Calculations with PBE in the unnamed plane-wave code are used to find the biaxial strain in the (0001) plane that brings the mean nearest-neighbour distance of ScInO3 (R3c) to 2.0582 Å, within 0.0020 Å. Calculations are available only at the following settings: -4.5, -3, -1.5 and 0 %.

At 0 %, the first run yields 2.0907 Å. Because stretching a crystal usually moves its atoms apart and the value so far is too high, -1.5 % is the setting to try next. It gives 2.0743 Å. A straight line through the last two runs reaches the target at about -3.0 %. The nearest available setting, -3 %, gives 2.0589 Å. The target of 2.0582 Å is thus met within the tolerance, and the search stops here.